Aim: among 12 crystals of space group Imm2 that contain nitrogen, find one with a density of 2.95 g/cm³, within 0.10 g/cm³. Candidates are calculated one by one with PET-MAD-S 1.6+D3(BJ) in UPET 0.3.1.

Listed below, the mean atomic mass of every candidate, known beforehand.

```
candidate	mean atomic mass (u)
InB3N4	25.41
ScAlInN3	38.13
Y2Sc3Al2N7	33.19
YSc2Ga2N5	38.83
ScGaInN3	45.25
Y2Sc3Ga2N7	39.30
Y2Sc3In2N7	45.74
AlGa2N3	34.74
GaB3N4	19.77
YScInN3	48.45
InB7N8	18.91
AgNO2	38.47
```

Guide for the search: in crystals of space group Imm2 that contain nitrogen, earlier results pair a higher mean atomic mass mostly with a higher density.

Run 1: AlGa2N3. Result 5.27 g/cm³.

A lower mean atomic mass should lower the result. Candidate InB7N8 (18.91 u) gives 3.02 g/cm³.

With 3.02 g/cm³, InB7N8 meets the target. Runs made: two runs.